### Finding the strain along [110] under uniaxial stress that gives BaTiO3 (cubic perovskite) a chosen volume per atom

This section determines the strain along [110] under uniaxial stress that brings the volume per atom of BaTiO3 (cubic perovskite) to 12.82 Å³ within 0.01 Å³. The calculations use rigid-ion Morse in LAMMPS. We can run the calculation only at -2.4, -1.6, -0.8 and 0 %.

A first calculation at −2.4 % returns 12.68 Å³. The value so far is too low. Since stretching a crystal usually gives it more volume, the next run moves to −0.8 %, which gives 12.78 Å³. The last two runs, joined by a straight line, point to roughly −0.16 %. We choose 0 %, the nearest available setting, and find 12.82 Å³. With this value inside the tolerance, the search stops. It takes three runs in all.

The table below collects the runs just described and keeps the order in which they were carried out.

```
strain (%)  volume per atom (Å³)
−2.4                       12.68
−0.8                       12.78
0                          12.82
```